Goal: a maximum zone-centre phonon frequency without LO shift of 545.0 cm⁻¹ for GaN (zinc blende), within 2.0 cm⁻¹, by adjusting the pressure. Calculations: PBEsol, Quantum ESPRESSO 7.5. I have 0, 2, 4, 6 and 8 GPa to choose from when setting up runs, and nothing in between.

At 0 GPa the result is 536.2 cm⁻¹. The next run uses 2 GPa and gives 544.6 cm⁻¹. I chose it because the first run, made at the extreme setting, gave a result that was too low, so only settings on one side were left. The target of 545.0 cm⁻¹ is met within the tolerance, and the search stops.